### Selecting one of the crystals of three elements by its minimum direct gap

Among 10 crystals of three elements, we seek one whose minimum direct gap is 6.8 eV, to within 0.2 eV. Each candidate is calculated in turn with DD-PBE0, using VASP. The geometries were not optimized anew: they had been relaxed beforehand with PBEsol.

The table below gives the mean atomic mass of every candidate, which is known beforehand.

| candidate | structure | mean atomic mass (u) |
|---|---|---|
| ZrSi3O8 | Cmmm | 25 |
| InBN2 | P3m1 | 38 |
| MgZnS2 | R-3m | 38 |
| MgHgS2 | R-3m | 72 |
| TiSi3O8 | Cmmm | 22 |
| KTlO | C2/m | 86 |
| MgCdS2 | R-3m | 50 |
| Si3SnO8 | Cmmm | 28 |
| AlBN2 | P3m1 | 16 |
| Si3GeO8 | Cmmm | 24 |

For crystals of three elements, earlier results indicate that the minimum direct gap is mostly smaller where the mean atomic mass is higher. The choice of candidate is guided accordingly.

1. The first calculation, for InBN2, yields a minimum direct gap of 1.7 eV.
2. The result falls short of the target. We therefore turn to AlBN2, whose mean atomic mass is lower at 16 u, and obtain 6.8 eV.

The result matches the target of 6.8 eV within the tolerance, so this is the crystal we were looking for.